The volume per atom of MoTeS (R3m) should come to 18.93 Å³, give or take 0.06 Å³. We vary the pressure and compute the volume per atom with PBE+D3(BJ) in GPAW. Calculations exist for 0, 1, 2 and 4 GPa and for no other settings.

First run: 0 GPa, giving 20.04 Å³. The value so far is too high. Since pressure lowers the volume per atom, the next setting is 1 GPa. It gives 19.70 Å³. A linear estimate from the last two runs points to about 3.3 GPa. We run the nearest setting, 4 GPa, and get 18.91 Å³. The value is close enough. The search ends after three runs.